The question is which of 12 crystals that contain tungsten has a volume per atom of 25.343 Å³, within 0.500 Å³. The volume per atom is calculated with PBE in VASP, one candidate at a time. Known mean atomic masses of the candidates:

| candidate | structure | mean atomic mass (u) |
|---|---|---|
| ReWO6 | P4/mmm | 58.3 |
| HfNbW2Si4 | Pmm2 | 93.9 |
| WTeSe6 | R-3 | 98.2 |
| TiAl5CoW | P4/mmm | 53.2 |
| YFe6Co5W | Imm2 | 69.4 |
| CuWSe4 | P-1 | 93.9 |
| CrWSi2Ge2 | Amm2 | 72.9 |
| VWN2 | Pmma | 65.7 |
| ZrW2N3 | C2/m | 83.5 |
| Sm6Hf3NiW4 | P6_3/mmc | 159.4 |
| ZrWO4 | I-4m2 | 56.5 |
| W4MoN5 | Amm2 | 90.1 |

Earlier results cover crystals that contain tungsten. Within this group, the volume per atom is mostly larger when the mean atomic mass is higher. This trend guides the next choice. The first calculation is for TiAl5CoW. The result is 14.718 Å³. The value lies below the target. So the next candidate should have a higher mean atomic mass. WTeSe6 is chosen, at 98.2 u. Its result is 25.467 Å³. The condition is fulfilled by this crystal. No further candidates are examined.